InAs (zinc blende): mean nearest-neighbour distance as controlled by share of As replaced by Sb

The question addressed here is what share of As replaced by Sb gives InAs (zinc blende) a mean nearest-neighbour distance of 2.6771 Å, to within 0.0060 Å. Each step is a calculation with PBEsol, carried out in GPAW. The available settings are limited to 0, 25, 50, 75 and 100 %.

Run 1 is at 0 % and gives 2.6324 Å. An undershoot at the very first run, which used the outermost setting, leaves a single direction open. Moving one step in that direction, to 50 %, gives 2.6947 Å. A straight line through the last two runs reaches the target at about 36 %. The nearest available setting is 25 %, which gives 2.6651 Å. No setting meets the target. The results for the neighbouring settings 25 % and 50 % lie either side of 2.6771 Å, but neither falls within the tolerance. The closer of the two is 25 %, at 2.6651 Å, and a straight line between them reaches 2.6771 Å at about 35 %.